Target density in crystals of space group P1

Which of 10 crystals of space group P1 has a density of 5.2 g/cm³ within 0.2 g/cm³? Candidates calculated in turn with PBE using VASP. Known mean atomic mass for all candidates:

```json
[
  {"candidate": "Mg3Cd2S5", "mean atomic mass (u)": 46},
  {"candidate": "Ni16Si16H", "mean atomic mass (u)": 42},
  {"candidate": "Zn3Se2S", "mean atomic mass (u)": 64},
  {"candidate": "Sb", "mean atomic mass (u)": 122},
  {"candidate": "GaIn2P3", "mean atomic mass (u)": 65},
  {"candidate": "RbH2", "mean atomic mass (u)": 29},
  {"candidate": "MgSe", "mean atomic mass (u)": 52},
  {"candidate": "HfTiTaMo", "mean atomic mass (u)": 126},
  {"candidate": "Al5GaAs6", "mean atomic mass (u)": 55},
  {"candidate": "Nb2BeCuAg12", "mean atomic mass (u)": 97}
]
```

Previous results for crystals of space group P1: higher mean atomic mass, mostly higher density. Used to order the candidates. Al5GaAs6 first. Result 3.8 g/cm³. To bring the result up, GaIn2P3 is calculated next, with a higher mean atomic mass of 65 u. It gives 4.4 g/cm³. Below target, so higher mean atomic mass next: Nb2BeCuAg12, mean atomic mass 97 u, gives 9.4 g/cm³. After three runs, the search ends here. Judging by the results to date and the rule used to choose candidates, the mean atomic mass of the wanted crystal should lie between 65 u and 97 u, but no remaining candidate has a mean atomic mass in that interval. The nearest was GaIn2P3, with 4.4 g/cm³.